Calculations with PBE in VASP are used to determine the pressure at which YRe2SiC (Cmcm) reaches a lattice parameter b of 10.829 Å, allowing a deviation of 0.005 Å. Calculations are available only at 0, 2, 4 and 8 GPa, so the answer can be given only in terms of these settings.

The first setting tried is 2 GPa, which gives 10.899 Å. It is established that pressure usually shortens the lattice parameters. As the value found up to this point is too high, the search continued at 8 GPa, where the calculation gave 10.828 Å. Since this agrees with the target of 10.829 Å within the tolerance, no further runs are needed.